On finding a specified minimum direct gap among crystals of space group Cmc2_1

Calculations with rev-vdW-DF2 in VASP are used to find, among 11 crystals of space group Cmc2_1, one with a minimum direct gap of 1.91 eV within 0.20 eV. Each calculation treats a single candidate. Values of the mean nearest-neighbour distance are available for every candidate from prior calculations. They are given in the table.

| candidate | mean nearest-neighbour distance (Å) |
|---|---|
| ScHO2 | 1.544 |
| Ge4TeSe3 | 2.608 |
| SnTe | 2.953 |
| SiTe | 2.470 |
| MgGeO2 | 1.943 |
| IF3 | 2.013 |
| ZrGeTe4 | 2.761 |
| BrF3 | 1.879 |
| ZnSnO2 | 2.040 |
| GeSnS2 | 2.485 |
| H2O | 1.009 |

Within crystals of space group Cmc2_1, those with a larger mean nearest-neighbour distance have in earlier results mostly shown a smaller minimum direct gap. The next candidate is chosen with this in mind.

Ge4TeSe3 is calculated first and gives 0.67 eV. The result falls short of the target. The next candidate is therefore IF3, whose mean nearest-neighbour distance is smaller at 2.013 Å. Its result is 1.79 eV. With this result the search among the crystals is complete, after two runs.